### Identifying a crystal with a specified band gap among crystals of space group Pc

Among 11 crystals of space group Pc, a crystal is sought whose band gap lies within 0.060 eV of 0.745 eV. The band gap is obtained candidate by candidate from rev-vdW-DF2 calculations in VASP. For each candidate, the formation energy has been determined in earlier calculations. These values are as follows.

```
candidate,formation energy (eV/atom)
As4SeO,-0.1242
GeSeS,-0.3036
As4SeS,0.0415
GePbO2,-1.3384
GeSnSeS,-0.4203
PdPtSe2S2,-0.3031
Pd2Se3S,-0.2789
Pd2TeSe3,-0.2681
SnPbCl2O2,-1.3394
PdPtTeSe3,-0.2278
Ge4Se3S,-0.2817
```

The choice among the candidates draws on earlier results for crystals of space group Pc, in which those with a higher formation energy mostly have a smaller band gap. The first candidate is Pd2Se3S, whose band gap comes out as 0.000 eV. Because the result is too low, a candidate with a lower formation energy followed, namely GeSnSeS with −0.4203 eV/atom. The calculated value is 0.841 eV. A linear estimate from the last two results suggests a formation energy of roughly −0.4042 eV/atom. The closest remaining candidate is GeSeS, with −0.3036 eV/atom, whose calculation yielded 1.217 eV. For GeSeS, the rule of thumb did not hold: the result moved away from the target. Evidently more than the formation energy is involved, and the search proceeds. Because the result is too high, a candidate with a higher formation energy followed, namely Ge4Se3S with −0.2817 eV/atom. The calculated value is 0.775 eV. The result matches the target of 0.745 eV, so this is the crystal that was looked for.